Selecting from crystals that contain yttrium by volume per atom

Target: a volume per atom of 11.3 Å³, tolerance 0.2 Å³, among 11 crystals that contain yttrium. The calculations use PBEsol in VASP 6.6.1 and treat one candidate at a time. The mean atomic mass of each candidate, known beforehand, appears below.

\begin{tabular}{lrr}
\hline
candidate & structure & mean atomic mass (u) \\
\hline
YH2 & fluorite & 30.31 \\
YAlCO & P6\_3mc & 35.97 \\
YSc4BN6 & P4mm & 30.30 \\
NaYSn2O6 & P4/mmm & 44.53 \\
YScIn2N4 & Pm & 52.44 \\
Y2ZnPdSn4 & P4/mmm & 103.06 \\
YAl2GaN4 & P3m1 & 33.58 \\
LaYTa2O8 & Cm & 59.81 \\
Y3Al2GaIn2N8 & Cm & 45.76 \\
Y2ScGaN4 & P4mm & 43.56 \\
La4LuYO9 & Cm & 64.23 \\
\hline
\end{tabular}

In crystals that contain yttrium, a higher mean atomic mass usually comes with a larger volume per atom, according to earlier results. The search relies on this.

1. The first candidate is LaYTa2O8, with a volume per atom of 15.7 Å³.
2. Since the value is too high, we choose YH2, whose mean atomic mass is lower at 30.31 u. Its result is 11.4 Å³.

That is within the tolerance, so this crystal is the one sought. The search stops here.